The target for SiGeN2O (P2_1) is a minimum direct gap of 3.50 eV, within 0.01 eV. The setting to find is the thickness of a film with (001) faces, and r2SCAN+D3(BJ)-ATM calculations in the unnamed code are used for it. The available settings are 4.8, 9.6, 14.4 and 19.2 Å, and no others.

The first run, at 9.6 Å, gives 3.44 eV. The value is below the target. To see which way the setting acts, we try 4.8 Å and get 3.24 eV. The result moved away from the target, so we go to the other side, at 14.4 Å, and get 3.50 eV. Good enough. The search is finished.

Here are the runs from this text, listed in order.

```
thickness (Å)	minimum direct gap (eV)
9.6	3.44
4.8	3.24
14.4	3.50
```